### Maximum atomic spin moment of crystals that contain vanadium: selection of a candidate

Among 10 crystals that contain vanadium, one with a maximum atomic spin moment of 1.22 μB within 0.08 μB is sought. Each candidate is calculated separately using LDA in the unnamed code.

The table below lists the density of states near the Fermi level of each candidate, taken from earlier calculations.

```
candidate                 DOS within 0.2 eV of the Fermi level (states/eV per atom)
VFe3N (P4/mmm)                                                                  1.0
VPt3 (Cu3Au type)                                                               1.1
HfVO4 (P-4m2)                                                                   0.3
TiVO3 (R3c)                                                                     0.5
V3Fe3Co2 (P-4m2)                                                                1.1
SrVNiAs2 (I-4m2)                                                                0.5
V3Co2NiSi3 (P3m1)                                                               0.5
SrVO3 (cubic perovskite)                                                        0.3
ErV2CoH6 (Amm2)                                                                 1.4
La2TiVO6 (Fm-3m)                                                                0.5
```

For crystals that contain vanadium, earlier results indicate that the maximum atomic spin moment is mostly larger when the density of states near the Fermi level is higher. This rule guided the next choice.

The first calculation is for V3Co2NiSi3 and gives 0.00 μB.

The value is below the target, and VPt3, with a higher density of states near the Fermi level of 1.1 states/eV per atom, is tried next. It gives 1.26 μB.

With this result the search is complete: this crystal is the one required.